InSb (zinc blende): the share of Sb replaced by As that gives a chosen lattice parameter a

At which share of Sb replaced by As does the lattice parameter a of InSb (zinc blende) come to 6.330 Å? The tolerance is 0.020 Å. Runs are done with WC in SIESTA 5.4.2. Calculations can be done for 0, 25, 50, 75 and 100 % and for no other settings.

Starting point: 0 %. Result: 6.556 Å. An extreme setting was used for the first run. The value it gave was too high. The search can only move one way from there. 25 % came next. It gave 6.450 Å. Drawing a straight line through the two latest runs points to about 53 %. So the next run is at 50 %, which gives 6.343 Å. The target was 6.330 Å. This result is within the tolerance. No further runs are needed.